## Selecting a crystal from the crystals that contain calcium by its maximum zone-centre phonon frequency without LO shift

Calculations with CP2K at the PBE+D4 level were carried out candidate by candidate to find which of 9 crystals that contain calcium has a maximum zone-centre phonon frequency without LO shift of 387 cm⁻¹ within 8 cm⁻¹.

For every candidate, the mean atomic mass was available beforehand and is given below.

<table>
<tr><th>candidate</th><th>mean atomic mass (u)</th></tr>
<tr><td>CaCuTeO (Pmmm)</td><td>61.8</td></tr>
<tr><td>Ca4Sb2O (I4/mmm)</td><td>60.0</td></tr>
<tr><td>CaAg2H2Cl2 (P4/mmm)</td><td>47.0</td></tr>
<tr><td>CaCdCl4 (P2/m)</td><td>49.0</td></tr>
<tr><td>CaAl2 (cubic Laves)</td><td>31.3</td></tr>
<tr><td>CaCdBr4 (P2/m)</td><td>78.7</td></tr>
<tr><td>CaCdI4 (P2/m)</td><td>110.0</td></tr>
<tr><td>CaCuSeO (Pmmm)</td><td>49.6</td></tr>
<tr><td>SrCaSbI (P4/mmm)</td><td>94.1</td></tr>
</table>

For crystals that contain calcium, earlier results indicate that the maximum zone-centre phonon frequency without LO shift is mostly lower where the mean atomic mass is higher. We use this to guide the choice.

A first calculation for Ca4Sb2O gives 338 cm⁻¹. With the result below the target, we turned to CaCuSeO, whose mean atomic mass of 49.6 u is lower, and found 393 cm⁻¹. With this result, the search has found the crystal it was looking for, after two runs.